# The uniaxial stress of CdTe (wurtzite) as a function of strain along [0001] under uniaxial stress

At which strain along [0001] under uniaxial stress does the uniaxial stress of CdTe (wurtzite) reach −0.24 GPa, within 0.05 GPa? This is answered here by calculations with bond-order in LAMMPS. For reference, the available settings are -1, -0.5, +0.5 and +1 %, and no others.

We begin at +1 %, which gives 0.50 GPa.

It is known that more stretching needs more tensile stress. With the current value too high, the next setting to try is +0.5 %, which yields 0.25 GPa.

A straight line through the last two runs reaches the target at about −0.48 %. The nearest available setting is −0.5 %, which gives −0.25 GPa.

This falls within the tolerance, so the search is complete.